In this section I look for the biaxial strain in the (001) plane that brings the minimum direct gap of KTaO3 (cubic perovskite) to 2.775 eV, within 0.001 eV, with calculations done in Quantum ESPRESSO 7.5 at the PBEsol level. Only the settings -1.6, -0.8, 0, +0.8 and +1.6 % were available for the runs.

A first run was made at 0 % and gave 2.763 eV. As the value so far is too low and one run gives no direction, a second calculation at -0.8 % was carried out, with the result 2.772 eV.

The previous step went the right way without getting far enough, and so the next run at -1.6 %, further on, gives 2.774 eV. This is close enough to the target of 2.775 eV, so the search ended after three runs.